Which of these 8 crystals of space group Pm that contain sulfur reaches a band gap of 0.606 eV within 0.020 eV? Running them in turn with PBE in Quantum ESPRESSO 7.5.

Known mean atomic mass for each candidate:

<table>
<tr><th>candidate</th><th>mean atomic mass (u)</th></tr>
<tr><td>Cd4Te2SeS</td><td>102.0</td></tr>
<tr><td>Zn4Te2SeS</td><td>78.5</td></tr>
<tr><td>Cu2Se3S</td><td>66.0</td></tr>
<tr><td>Ga4TeSeS2</td><td>68.7</td></tr>
<tr><td>ZnCd3Se2S2</td><td>78.1</td></tr>
<tr><td>ZnHg5S6</td><td>105.1</td></tr>
<tr><td>Mn2ZnCdS4</td><td>52.0</td></tr>
<tr><td>Hg4Te2SeS</td><td>146.1</td></tr>
</table>

Earlier results on crystals of space group Pm that contain sulfur: as the mean atomic mass rises, the band gap mostly falls. A higher mean atomic mass usually means a smaller band gap. This guides which candidate to try. Run 1 is Ga4TeSeS2. Its band gap comes out at 1.024 eV. Over target, so higher mean atomic mass next. Candidate Cd4Te2SeS, mean atomic mass 102.0 u. Result: 0.316 eV. Linear estimate: mean atomic mass near 88.4 u. Nearest remaining candidate is Zn4Te2SeS, at 78.5 u. Got 0.366 eV. This is below the target, so a crystal with a lower mean atomic mass is next: ZnCd3Se2S2, with 78.1 u. It gives 0.605 eV. Result for ZnCd3Se2S2 is 0.605 eV, close enough to 0.606 eV. Search ends after four runs.